The density of Ga2O3 (corundum) as a function of pressure

This section determines the pressure at which the density of Ga2O3 (corundum) reaches 7.51 g/cm³, within 0.10 g/cm³. The answer is obtained from r2SCAN calculations in the unnamed code. The available runs are restricted to the settings -2, -1, 0, 7, 15, 30, 50, 75 and 100 GPa.

At 0 GPa, the first run yields 6.46 g/cm³. As the current value is too low and pressure raises the density, the search moves to 50 GPa. The result there is 7.53 g/cm³. This meets the target within the tolerance, and the search is concluded. From interpolation between the runs, exactly 7.51 g/cm³ corresponds to a setting of about 49.07 GPa.